**Search over strain along [001] under uniaxial stress for a target minimum direct gap in BaSnO3 (cubic perovskite)**

The target is a minimum direct gap of 2.09 eV for BaSnO3 (cubic perovskite), within 0.01 eV. To find the strain along [001] under uniaxial stress that gives it, runs with r2SCAN in VASP 6.6.1 were made. Runs are restricted to -1, -0.5, 0, +0.5 and +1 %, and no intermediate settings can be computed.

The first run, at 0 %, gives 2.03 eV.

This is below the target, and one run does not show which way to go, so a second run is made at +0.5 %. It gives 2.00 eV.

From a linear estimate through the last two runs, the target lies at about -1.00 %. The closest setting, -1 %, gives 2.09 eV.

That is close enough to 2.09 eV, so the search stops after three runs.